# Finding the pressure that gives MoSi2 (I4/mmm) a wanted maximum zone-centre phonon frequency without LO shift

Using SevenNet-l3i5 in SevenNet 0.13.0, we calculate the maximum zone-centre phonon frequency without LO shift of MoSi2 (I4/mmm) at several values of the pressure until it reaches 473.25 cm⁻¹, within 0.90 cm⁻¹. Calculations are available only at 0, 1.5, 3 and 6 GPa, so the answer has to be chosen from among these settings.

At 0 GPa, the first run gives a value of 464.82 cm⁻¹.
We started at one end of the available settings, and the value there is too low. Only the settings on the opposite side can help, so the next run uses 3 GPa and yields 473.40 cm⁻¹.
Since this lies within the tolerance of the target value, we stop here, having made two runs in total.